**Finding the pressure that gives AlPt (P2_13) a chosen electron mean free path at 300 K**

The task is to find the pressure at which AlPt (P2_13) has an electron mean free path at 300 K of 19.76 nm, to within 0.10 nm. The calculations use PBEsol in the unnamed code. Only the following settings are available for runs: 0, 1.5, 3 and 6 GPa.

The first run, at 0 GPa, gives 17.66 nm. An initial calculation at the limit of the range gave a value below the target. Only settings in one direction are therefore left, and 3 GPa follows with 18.77 nm. Drawing a straight line through the last two results, we expect the target near 5.7 GPa. We run at 6 GPa, the closest setting available, and obtain 19.78 nm. Since this is within the tolerance, the search is finished after three runs.